Using VASP with PBE, we search for the biaxial strain in the (0001) plane at which the density of Cd3Sn3B2C2 (P-6m2) equals 6.681 g/cm³ to within 0.009 g/cm³. The settings open to us are limited to -0.8, 0, +0.8 and +1.6 %, so only these can be considered.

We begin at +1.6 %, which gives 6.562 g/cm³.

We know that stretching a crystal usually lowers its density. With the current value too low, this points to +0.8 % as the next setting, and the run there gives 6.623 g/cm³.

Fitting a straight line to the last two points, we expect the target at roughly +0.04 %. The closest available choice, 0 %, yields 6.684 g/cm³.

With this, the target of 6.681 g/cm³ is met within the tolerance, and we stop.